Here the strain along [0001] under uniaxial stress is varied until the calculated density of TiWN (P3m1) lies within 0.01 g/cm³ of 11.44 g/cm³. All runs use PET-OMAD-S in UPET 0.3.1. The available settings are -3, -1.5, 0, +1.5 and +3 %, and runs at any other setting are not possible.

The first run, at +1.5 %, gives 11.38 g/cm³. The value obtained so far is too low. Because stretching a crystal usually lowers its density, the search moves to 0 %, which gives 11.44 g/cm³. Since the result falls inside the tolerance, the search is complete after two runs.